# Strain along [100] under uniaxial stress and the volume per atom of Mg2Zn2Te3Se (Fmm2)

At which strain along [100] under uniaxial stress does the volume per atom of Mg2Zn2Te3Se (Fmm2) reach 28.729 Å³, within 0.009 Å³? Calculations with PBEsol in GPAW answer this. We can compute results at -1.5, -1, -0.5 and 0 %, and at no other setting.

At 0 %, the first run yields 28.793 Å³.
The current result is too high. Because stretching a crystal usually gives it more volume, the search turned to −1 %, which gave 28.672 Å³.
Drawing a straight line through the last two results gives about −0.53 %. The run at −0.5 %, the nearest setting, yields 28.733 Å³.
This matches the target within the tolerance, so the search ends after three runs.